Among 15 crystals that contain cobalt, one with a formation energy of -0.5749 eV/atom, within 0.0300 eV/atom, is sought. Candidates are calculated one at a time with PBEsol in VASP.

Earlier calculations provide the mean nearest-neighbour distance of every candidate, listed below.

| candidate | structure | mean nearest-neighbour distance (Å) |
|---|---|---|
| Fe2CoPd | P4mm | 2.491 |
| MgCoTe2 | P-4m2 | 2.543 |
| Co2Pd | P-3m1 | 2.457 |
| V3Co2RuSi3 | Imm2 | 2.334 |
| CoNiIrMo | Pmmm | 2.569 |
| Co2AgSn | F-43m | 2.657 |
| CoNi2Pd3 | Amm2 | 2.541 |
| Li2TaCo3O8 | R-3m | 1.907 |
| CoP2 | Pa-3 | 2.213 |
| ZnCoTe2 | P4/mmm | 2.712 |
| AlCoCu2 | P3m1 | 2.471 |
| Co2SO | P3m1 | 1.947 |
| InCo3BiS2 | R-3m | 2.301 |
| CoPt2Si6 | P-3m1 | 2.361 |
| FeCoSn2 | P2_1 | 2.570 |

In earlier results for crystals that contain cobalt, the formation energy is mostly higher where the mean nearest-neighbour distance is larger. Candidates are chosen accordingly.

The first candidate is CoP2, with a formation energy of -0.4343 eV/atom. Too high, hence a smaller mean nearest-neighbour distance. Co2SO, at 1.947 Å, gives -0.5676 eV/atom. The result is within the tolerance, and this crystal is the one sought.